Among 11 crystals that contain oxygen, one is wanted with a minimum direct gap of 0.607 eV, give or take 0.100 eV. The minimum direct gap comes from LDA calculations in the unnamed plane-wave code, run for one candidate at a time. All calculations start from structures that had already been relaxed with PBE.

The mean atomic mass of each candidate is already known and listed below.

| candidate | structure | mean atomic mass (u) |
|---|---|---|
| AgNO3 | R-3c | 34 |
| NaNO3 | R-3c | 17 |
| MgSnB2O6 | R-3 | 26 |
| Mg2ZnGeO4 | Amm2 | 31 |
| SrSnB2O6 | R-3 | 32 |
| CaSnB2O6 | R-3 | 28 |
| Mg2ZnCdO4 | Amm2 | 36 |
| Mg2ZnHgO4 | Amm2 | 47 |
| Ti3Se2O4 | C2 | 41 |
| ZnSnO3 | R3c | 46 |
| LiNO3 | R-3c | 14 |

As a guide, earlier results show that crystals that contain oxygen with a higher mean atomic mass mostly have a smaller minimum direct gap. The first crystal calculated is CaSnB2O6. Its minimum direct gap is 3.881 eV. Since the result is above the target, a crystal with a higher mean atomic mass comes next. Mg2ZnHgO4, at 47 u, gives 0.598 eV. This is the crystal that was being looked for, so the search ends here.